Searching among crystals with the fluorite structure for a crystal with a chosen elastic constant C11

Which of 14 crystals with the fluorite structure reaches an elastic constant C11 of 52.9 GPa, within 4.0 GPa? To answer this, the elastic constant C11 is computed with PET-OMAD-S in UPET 0.3.1 for one candidate at a time. For each candidate, the volume per atom is known from previous calculations. The values are as follows.

| candidate | volume per atom (Å³) |
|---|---|
| NiCu2 | 13.1 |
| CaH2 | 12.7 |
| SrF2 | 15.9 |
| IrSn2 | 21.2 |
| VH2 | 6.0 |
| PdSi2 | 15.9 |
| PdGe2 | 17.8 |
| PtSi2 | 15.9 |
| TiAl2 | 19.4 |
| GeSn2 | 26.8 |
| ScH2 | 8.8 |
| CaCl2 | 24.2 |
| PbCl2 | 27.7 |
| PtSn2 | 22.4 |

Earlier results for crystals with the fluorite structure indicate that a larger volume per atom mostly goes with a lower elastic constant C11, and the workflow uses this to choose among the candidates. The first candidate is PdGe2, whose elastic constant C11 comes out as 124.2 GPa. Since the result lies above the target, a crystal with a larger volume per atom is taken next: GeSn2, at 26.8 Å³, which gives 52.6 GPa. This crystal satisfies the target within the tolerance, which ends the search after two runs.